Using rVV10 in the unnamed code, the density is calculated for candidates from 11 crystals of space group Pmm2 that contain oxygen in turn until one lies within 0.200 g/cm³ of 3.456 g/cm³. Known values of mean atomic mass for all candidates are listed here.

| candidate | mean atomic mass (u) |
|---|---|
| TiCrBr2O2 | 48.6 |
| ZnSn3O4 | 60.7 |
| TiCrCl2O2 | 33.8 |
| TaFePb2O6 | 74.7 |
| NbPb2SbO6 | 72.5 |
| HfTi2GeO8 | 39.6 |
| Sr2NbBiO6 | 57.3 |
| ZnGe3O4 | 43.4 |
| TaPb2BiO6 | 90.0 |
| Ba2NbBiO6 | 67.3 |
| Ca2TaBiO6 | 56.6 |

In earlier results for crystals of space group Pmm2 that contain oxygen, the mean atomic mass and the density mostly rise together: a higher mean atomic mass comes with a higher density. This is used to select candidates.

The first candidate is ZnGe3O4, with a density of 4.607 g/cm³.

Since the value is above the target, a crystal with a lower mean atomic mass is chosen next. This is TiCrCl2O2 (33.8 u), which gives 3.384 g/cm³.

This is within the tolerance. The search ends after two runs with this crystal.